The question is which of 9 crystals that contain germanium reaches a minimum direct gap of 0.37 eV, give or take 0.02 eV. Each candidate gets its own vdW-DF-cx calculation in SIESTA. For the structures, we started from ones relaxed with rev-vdW-DF2.

We already have the mean atomic mass for every candidate, listed below.

```
candidate,structure,mean atomic mass (u)
Sc2Ge2Se5,P-3m1,70.0
GeBi2Sb2I2,R-3m,141.1
Ga2Ge2O5,P-3m1,40.5
Ge2SeS,Pmc2_1,64.1
GeSnSeS,Pm,75.6
GeSnSe2,P2_1/m,87.3
GeSnSe2,Pma2,87.3
GeSnS2,Pma2,63.9
ScGe2SbTe5,P3m1,105.6
```

In crystals that contain germanium, the trend from earlier results is that the minimum direct gap is mostly smaller where the mean atomic mass is higher. We'll let that guide the choice. First up is GeSnSe2 (Pma2): 0.56 eV. Since the result is above the target, we pick ScGe2SbTe5 with its higher mean atomic mass of 105.6 u. That gives 0.38 eV. This one meets the target of 0.37 eV within the tolerance, which makes it the crystal we were after.